### Screening crystals that contain aluminium for a target band gap

Among 12 crystals that contain aluminium, we seek one with a band gap of 1.263 eV ± 0.200 eV, computing candidates in turn with MS2 using GPAW. All crystal structures had been relaxed with PBE prior to these calculations. The table gives the known mean atomic mass of every candidate.

| candidate | structure | mean atomic mass (u) |
|---|---|---|
| Al3Sb2As | Imm2 | 67 |
| Al3GaAu2 | Pmmm | 91 |
| AlGa2SbP2 | P3m1 | 58 |
| Al2CuRu | P4/mmm | 55 |
| Al2O3 | R-3 | 20 |
| Al2GaBN4 | Aem2 | 24 |
| Al5SbP4 | Imm2 | 38 |
| AlN | zinc blende | 20 |
| AlGaF6 | R-3 | 26 |
| ScAlN2 | P4/mmm | 25 |
| Al4GaAs2P3 | Imm2 | 42 |
| AlPO4 | I-4 | 20 |

Among crystals that contain aluminium, a higher mean atomic mass has mostly gone with a smaller band gap in earlier results, and this guides the search. The first candidate, AlGaF6, gives 6.121 eV. Since the value lies above the target, we turn to Al3Sb2As, whose mean atomic mass is higher at 67 u. It gives 1.425 eV. This crystal fulfils the requirement, and the search is complete after two runs.